Screening crystals that contain arsenic for a given estimated Vickers hardness

Calculations with PET-MAD-S 1.6 in UPET 0.3.1 search 13 crystals that contain arsenic for an estimated Vickers hardness of 5.15 GPa, within 0.20 GPa. One candidate is calculated at a time. The table lists the candidates with their volume per atom. The values come from earlier calculations.

| candidate | volume per atom (Å³) |
|---|---|
| Ga4As3N (P-43m) | 19.439 |
| Al3B2As2P3 (R3m) | 17.763 |
| Al2GaInSbAsP2 (Pm) | 24.446 |
| In6SbAs3P2 (Cm) | 28.463 |
| Al5InAs3P3 (Cm) | 22.526 |
| GaInSbAs (P3m1) | 28.798 |
| GaIn2As3 (P3m1) | 26.590 |
| In3SbAsP (Imm2) | 29.499 |
| Ga6As5N (P31m) | 20.435 |
| Al4AsP3 (P-4m2) | 21.102 |
| AlGa5As3PN2 (Pm) | 18.135 |
| Al3Ga2As3P2 (R3m) | 21.855 |
| Al2GaSbAs2 (I-4m2) | 25.006 |

Earlier results for crystals that contain arsenic suggest a rule. A larger volume per atom mostly comes with a lower estimated Vickers hardness. Candidates were chosen with this in mind.

Al4AsP3 is calculated first. Its estimated Vickers hardness comes out as 6.91 GPa. This exceeds the target. Al2GaInSbAsP2 is chosen next, since its volume per atom of 24.446 Å³ is larger. The result is 5.08 GPa. This is the crystal that was looked for. No further crystals were checked.